Suppose we want a crystal with a surface energy of 0.67 J/m², give or take 0.04 J/m², among 14 films that contain indium. We calculate the surface energy of the candidates one by one with PBEsol, using VASP. Earlier calculations already give the mean nearest-neighbour distance of each candidate, as listed in the following table.

```
candidate         crystal structure    film  mean nearest-neighbour distance (Å)
Sc2GaInN4(110)               P4/mmm   4.5 Å                                2.124
Sc2AlIn3N6(010)                C2/m  14.4 Å                                2.145
InTe(110)                      C2/m  12.4 Å                                2.899
Al3In2As5(11-20)                R3m   4.1 Å                                2.448
InAu2Sb(100)                   Pmmn   6.6 Å                                2.758
Al3GaInP5(11-20)                R3m   7.8 Å                                2.353
Ga2In3P5(100)                 I-4m2   4.0 Å                                2.388
Al4InP5(11-20)                  R3m   7.8 Å                                2.355
InAu2Sn(100)                 Pmn2_1   4.0 Å                                2.779
GaIn2P3(11-20)                 P3m1   4.1 Å                                2.389
GaIn4As5(100)                   I-4  19.0 Å                                2.575
InP(110)                zinc blende  12.5 Å                                2.526
Ga2InB2P5(100)                I-4m2   7.2 Å                                2.136
AlIn2N3(010)                   Imm2  10.2 Å                                1.966
```

Among films that contain indium, earlier results show that the surface energy is mostly lower when the mean nearest-neighbour distance is larger. This guided which candidate we tried.

We begin the search with Sc2AlIn3N6(010) and obtain a surface energy of 1.95 J/m². That is too high. The next candidate should have a larger mean nearest-neighbour distance, so we choose InTe(110), with 2.899 Å, and obtain 0.24 J/m². A linear estimate from the last two results points to a mean nearest-neighbour distance of roughly 2.709 Å. Among the crystals not yet calculated, InAu2Sb(100) is nearest at 2.758 Å, and we obtain 0.76 J/m². From a linear estimate based on the last two results, a mean nearest-neighbour distance of about 2.782 Å should reach the target. The best match left is InAu2Sn(100), at 2.779 Å, which gives 0.66 J/m². That matches the target of 0.67 J/m², and so this crystal is the one sought. The search took four runs in total.